### Finding the pressure that gives Ti4Al2CN (P-3m1) the mean nearest-neighbour distance we want

We want to find the pressure at which Ti4Al2CN (P-3m1) has a mean nearest-neighbour distance of 2.253 Å, give or take 0.002 Å. To get there, we run PET-OMat-S in UPET. We can only run it at 0, 2.5, 5, 7.5 and 10 GPa, so those are the settings to pick from.

The first run, at 0 GPa, gives 2.285 Å. So far the result is too high. The physics helps here: pressure usually brings the atoms closer together. Following that, we pick 5 GPa, which comes out at 2.263 Å.

A linear estimate based on the last two runs says about 7.3 GPa. The nearest setting we have is 7.5 GPa, giving 2.253 Å. That's within the tolerance of the target, so we can stop here.